# Selecting from crystals of space group Amm2 that contain bismuth by mean nearest-neighbour distance

Among 14 crystals of space group Amm2 that contain bismuth, we seek one whose mean nearest-neighbour distance is 2.728 Å, to within 0.030 Å. Runs in VASP with PBEsol give the mean nearest-neighbour distance candidate by candidate. Already known for each candidate is the mean atomic mass, listed here:

| candidate | mean atomic mass (u) |
|---|---|
| TaSn2BiO6 | 72 |
| Zr2GaBi | 115 |
| TiAlBi2O6 | 59 |
| TaBiSb2O10 | 57 |
| Ca8BiAs3O2 | 56 |
| Mg5ZnBiAsP2 | 53 |
| GaIn3BiAs3 | 106 |
| KHf2BiO6 | 70 |
| Ba2TaBiO6 | 76 |
| ZnCd5BiAsP2 | 97 |
| Ca8Bi3PO2 | 72 |
| Sr2Au2BiP | 135 |
| KTi2BiO6 | 44 |
| KZr2BiO6 | 53 |

In crystals of space group Amm2 that contain bismuth, a higher mean atomic mass usually comes with a larger mean nearest-neighbour distance, according to earlier results. The search relies on this. The search begins with KZr2BiO6, whose mean nearest-neighbour distance is 2.137 Å. Since the value is too low, we choose GaIn3BiAs3, whose mean atomic mass is higher at 106 u. Its result is 2.627 Å. A straight line through the last two results puts the target at a mean atomic mass of about 117 u. Of the remaining candidates, Zr2GaBi comes closest (115 u) and gives 2.748 Å. The search stops at Zr2GaBi: its value of 2.748 Å meets the target.